Choosing the pressure for a wanted electronic permittivity of AlCuO2 (R-3m)

Which pressure brings the electronic permittivity of AlCuO2 (R-3m) to 5.813, within 0.010? PBEsol calculations in VASP give the answer. Runs are possible only at 0, 4, 8, 12 and 16 GPa.

The search starts at 0 GPa, which gives 5.652. The opening run took the outermost setting and fell short of the target. This leaves a single direction open. Moving to 8 GPa gives 5.763. Drawing a straight line through the last two results puts the target near 11.6 GPa. The closest available setting is 12 GPa, which gives 5.817. With this result inside the tolerance, the search is complete.